## Adjusting the strain along [100] under uniaxial stress to set the volume per atom of BaSrZr2O6 (P4/mmm)

The aim here is to find the strain along [100] under uniaxial stress at which BaSrZr2O6 (P4/mmm) has a volume per atom of 14.72 Å³, to within 0.01 Å³, using rigid-ion Morse in LAMMPS. We can run calculations at -0.75, 0, +0.75 and +1.5 %, and at no other settings.

The search begins at -0.75 %, with a result of 14.51 Å³. So far the value is too low. Since stretching a crystal usually gives it more volume, the next run moves to the side that this points to, with +0.75 %, and gives 14.65 Å³. A linear estimate from the last two results puts the target near +1.50 %. We therefore run at +1.5 %, the closest available setting, and obtain 14.72 Å³. Since this lies within the tolerance, no further runs are needed.